Goal of this workflow: a volume per atom of 12.35 Å³ (within 0.09 Å³) for GaN (wurtzite), reached by adjusting the share of Ga replaced by Sc. Each run is a PBEsol calculation in VASP. You can choose from 0, 25, 50, 75 and 100 %. Other settings cannot be run.

At 25 %, the first calculation comes out at 12.08 Å³. We are below the target, but one run does not give us a slope. At 0 %, the next run gives 11.36 Å³. Wrong direction. On the other side, at 75 %, the run gives 12.73 Å³. The last two results, joined by a straight line, point to about 54 %. Running at the nearest available setting, 50 %, gives 12.37 Å³. This is within the tolerance of the target, so the search stops here.